We search for the biaxial strain in its plane that brings the mean nearest-neighbour distance of Bi2TeSe2 (single layer) to 2.943 Å, within 0.001 Å, using MACE-MPA-0+D3(BJ) calculations in MACE. The available settings are limited to -2, -1, 0, +1 and +2 %.

Starting at 0 %, the result is 2.949 Å.

Because stretching a crystal usually moves its atoms apart, a value that is too high points to the next setting, -1 %. It gives 2.943 Å. With the target of 2.943 Å met within tolerance, no further run is needed. The search took two runs.